Task: find the biaxial strain in the (100) plane at which the volume per atom of Mn2Fe2Ni11Pd (Amm2) reached 11.56 Å³, within 0.01 Å³. Calculations were run with SevenNet-l3i5 in SevenNet 0.13.0. Runs were possible only at -1, 0, +1 and +2 %.

Started at 0 %. Result: 11.44 Å³. Since the value was too low and stretching a crystal usually gives it more volume, the setting was moved to +1 %. That run gave 11.52 Å³.

The last step went the right way but not far enough, so the next run was at +2 %, further on. It gave 11.58 Å³. Between the neighbouring settings +1 % and +2 % the result crossed the target, 11.56 Å³, but neither run landed within the tolerance. Best result: +2 %, giving 11.58 Å³. A straight-line estimate placed the target near +1.7 %.

The runs were as follows, in the order they were done.

| strain (%) | volume per atom (Å³) |
|---|---|
| 0 | 11.44 |
| 1 | 11.52 |
| 2 | 11.58 |